# Finding the biaxial strain in the (11-20) plane that gives ZnHgSeS (P3m1) a target mean nearest-neighbour distance

The aim is to find the biaxial strain in the (11-20) plane at which ZnHgSeS (P3m1) has a mean nearest-neighbour distance of 2.4521 Å, to within 0.0010 Å. Calculations use Stillinger-Weber in LAMMPS. Only the settings -1, -0.5, 0, +0.5 and +1 % can be used.

A first calculation at +1 % yields 2.4712 Å. The last result is too high, and stretching a crystal usually moves its atoms apart. The next setting is 0 %. It yields 2.4645 Å. The direction was right, the step too short. We continue to −0.5 % and get 2.4581 Å. From a straight line through the last two points, the target lies at about −0.97 %. The run at −1 % gives 2.4516 Å. This is within the tolerance, so the search ends.